Finding a match for a specified electron affinity among films that contain cadmium

To find a crystal among 13 films that contain cadmium whose electron affinity equals 3.646 eV within 0.060 eV, we calculated the electron affinity candidate by candidate using r2SCAN in VASP 6.6.1. Values of the band gap for all candidates are available from earlier calculations and are listed below.

```
candidate	crystal structure	film	band gap (eV)
Cd3TeSe2(110)	Cmc2_1	4.3 Å	2.6
CdAg2SiTe4(100)	I-42m	9.4 Å	0.7
CsCdBr3(10-10)	P6_3/mmc	13.2 Å	3.7
CdP2(010)	Pna2_1	8.2 Å	0.9
MgCd2Te2Se(010)	Cm	4.5 Å	2.7
Cd6TeS5(100)	C2	6.3 Å	1.9
MgCd2S3(010)	Imm2	6.1 Å	2.7
HgCdTe2(11-20)	P3m1	11.5 Å	1.2
Cd3Te2Se(010)	Imm2	13.5 Å	1.5
MgCdSe2(11-20)	R3m	8.6 Å	2.5
CaCd2P2(11-20)	P-3m1	4.3 Å	1.4
CdO(001)	rock salt	14.1 Å	0.2
Cd3Se2S(010)	Cmc2_1	3.7 Å	2.2
```

Since earlier results for films that contain cadmium show that a smaller electron affinity is mostly found where the band gap is larger, the search was directed accordingly.

For the first candidate, CsCdBr3(10-10), we obtain an electron affinity of 2.357 eV. As the value lies below the target, the search continued with Cd6TeS5(100), which has a smaller band gap of 1.9 eV and gives 3.882 eV. A straight line through the last two results puts the target at a band gap of about 2.2 eV. Of the candidates left, Cd3Se2S(010) comes nearest, with 2.2 eV. It gives 3.658 eV. The crystal thus meets the target of 3.646 eV within the tolerance and is the one the search was aimed at.